I look among 12 crystals of space group Ia-3 for one with a band gap of 3.2 eV, within 0.2 eV. Each candidate is calculated separately with r2SCAN in VASP. For each candidate, the volume per atom is known from earlier work, and I collect the values in the following table.

```
candidate  volume per atom (Å³)
Y2O3                     14.936
Zn3As2                   20.334
Sn                       32.158
Zn3P2                    18.229
Al2O3                     8.752
Al                       23.628
C                         5.588
Ge                       21.177
Sc2O3                    12.004
Ga2O3                    10.008
Si                       18.325
La2O3                    18.354
```

In earlier results for crystals of space group Ia-3, the volume per atom and the band gap mostly move in opposite directions: a larger volume per atom usually means a smaller band gap. I let this guide the search. Starting with Zn3As2, I find 0.2 eV. Since the value is too low, I move to Ga2O3, whose volume per atom is smaller at 10.008 Å³. The result is 3.2 eV. It matches the target of 3.2 eV within the tolerance, so this is the crystal I was looking for.